One candidate at a time, PBEsol calculations in VASP give the change in volume per atom of 11 bismuth-doped crystals, with the aim of reaching 6.8 % within 0.3 %.

For each candidate, the distance to the site's neighbours is already known from earlier calculations and is given below.

| candidate | crystal structure | defect | mean distance to neighbours (Å) |
|---|---|---|---|
| SiGeO4 | C222_1 | Bi-doped, cell of 24 atoms | 2.107 |
| Li3Pb | Fm-3m | Bi-doped, cell of 32 atoms | 2.862 |
| TaPbS2 | P6_3/mmc | Bi-doped, cell of 32 atoms | 2.877 |
| AlB2Sb2As | P3m1 | Bi-doped, cell of 24 atoms | 2.370 |
| Sr2ZnN2 | I4/mmm | Bi-doped, cell of 25 atoms | 2.692 |
| Pb2TeSe | R-3m | Bi-doped, cell of 28 atoms | 3.072 |
| HfTi3O8 | Immm | Bi-doped, cell of 36 atoms | 2.189 |
| Ge4SnTe4Se | Cm | Bi-doped, cell of 30 atoms | 2.937 |
| CdSe | wurtzite | Bi-doped, cell of 36 atoms | 2.812 |
| PtTeSe | Cm | Bi-doped, cell of 27 atoms | 2.752 |
| La4Sb3 | I-43d | Bi-doped, cell of 28 atoms | 3.357 |

Since earlier results for bismuth-doped crystals show that those with a larger distance to the site's neighbours mostly have a smaller change in volume per atom, the distance to the site's neighbours of each candidate offered a guide to where its change in volume per atom would lie.

For the first candidate, Bi-doped Ge4SnTe4Se, the calculated change in volume per atom is −0.7 %. This is too low, so a crystal with a smaller distance to the site's neighbours is next: Bi-doped SiGeO4, whose distance to the site's neighbours is 2.107 Å. It gives 7.5 %. According to a straight line through the last two results, a distance to the site's neighbours of about 2.178 Å should meet the target. The closest of the remaining crystals is Bi-doped HfTi3O8, with 2.189 Å, which gives 3.5 %. The search stops without a match. Based on the values obtained so far, a suitable crystal would need a distance to the site's neighbours from 2.107 Å to 2.189 Å, and no remaining candidate has one in that range. Of the crystals computed, Bi-doped SiGeO4 came nearest, with 7.5 %.